**Biaxial strain in the (001) plane needed to reach a target volume per atom in AgAu2Pt3 (C2)**

For AgAu2Pt3 (C2), the question is which biaxial strain in the (001) plane gives a volume per atom of 16.114 Å³, within 0.020 Å³. Calculations with PBEsol, run in the unnamed plane-wave code, are used to answer it. The data set covers the settings -0.8, 0, +0.8 and +1.6 % and no others.

At 0 %, the starting point, the result is 15.872 Å³. Because stretching a crystal usually gives it more volume, a result that is too low tells us which side to search on. The next run uses +0.8 % and gives 15.991 Å³.

The last two results, joined by a straight line, reach the target at about +1.63 %. Taking the nearest available setting, +1.6 %, gives 16.114 Å³. This is within the tolerance, so the search ends here.